Finding the biaxial strain in the (10-10) plane that sets the strain normal to the plane of Te (P3_221)

For Te (P3_221), the biaxial strain in the (10-10) plane is changed until the strain normal to the plane is 1.34 %, within 0.20 %. All runs are done with PBE+D3(BJ) in GPAW. Only the values -2, -1, +1 and +2 % can be sampled in the calculations.

At +1 %, the first run gives -1.13 %. The last value was too low. It is known that a crystal that is stretched in a plane usually gets thinner across it. This points to -2 % as the next setting. The run gave 2.56 %.

A straight line through the last two runs reaches the target at about -1.0 %. The nearest available setting is -1 %, which gives 1.22 %. The value is within the tolerance. No further runs are needed. The search took three runs.